The target is a substitution energy of 0.65 eV, within 0.08 eV, among 12 gallium-doped crystals. Each candidate is calculated separately with MACE-MPA-0 in MACE 0.3.16. Known values of distance to the site's neighbours from earlier calculations:

| candidate | crystal structure | defect | mean distance to neighbours (Å) |
|---|---|---|---|
| In2CdTe4 | I-4 | Ga-doped, cell of 35 atoms | 2.70 |
| Al6Ge5 | R-3c | Ga-doped, cell of 66 atoms | 2.64 |
| CaZnC2O6 | R-3 | Ga-doped, cell of 40 atoms | 1.78 |
| LaRhSi | P2_13 | Ga-doped, cell of 24 atoms | 2.45 |
| Zn2SiSnO6 | P2_1/c | Ga-doped, cell of 40 atoms | 1.97 |
| NaAlSi | P4/nmm | Ga-doped, cell of 24 atoms | 2.67 |
| Ge | diamond | Ga-doped, cell of 32 atoms | 2.46 |
| Si2GeSnC2 | Imm2 | Ga-doped, cell of 30 atoms | 2.01 |
| Nb6BiSb | Pm-3 | Ga-doped, cell of 32 atoms | 2.95 |
| MgSe | wurtzite | Ga-doped, cell of 48 atoms | 2.51 |
| Nb3Ge | Pm-3n | Ga-doped, cell of 32 atoms | 2.90 |
| CdZnS2 | R3m | Ga-doped, cell of 32 atoms | 2.38 |

In earlier results for gallium-doped crystals, distance to the site's neighbours and substitution energy mostly move in opposite directions, a larger distance to the site's neighbours coming with lower values of substitution energy. The next candidate is chosen accordingly.

The search starts with Ga-doped Zn2SiSnO6: 2.91 eV. This is above the target. A candidate with a larger distance to the site's neighbours should help, and Ga-doped Nb3Ge has one, at 2.90 Å. Its result is 0.43 eV. The last two results, joined by a straight line, suggest a distance to the site's neighbours of about 2.82 Å. Among the rest, Ga-doped In2CdTe4 (2.70 Å) is nearest. It gives 0.43 eV. Too low. Moving to a smaller distance to the site's neighbours, the next candidate is Ga-doped Al6Ge5 (2.64 Å), which yields 0.25 eV. The result for Ga-doped Al6Ge5 moved away from the target, against the rule of thumb, so the distance to the site's neighbours is not all that counts. The search goes on. Since the value is too low, Ga-doped Ge is chosen next for its smaller distance to the site's neighbours of 2.46 Å. It yields 0.05 eV. The step to Ga-doped Ge went away from the target despite the rule of thumb. Since the distance to the site's neighbours is not all that counts, the search goes on. With the value below the target, Ga-doped CdZnS2 is tried next for its smaller distance to the site's neighbours of 2.38 Å. The result is 0.68 eV. That meets the target of 0.65 eV, and the search stops after six runs.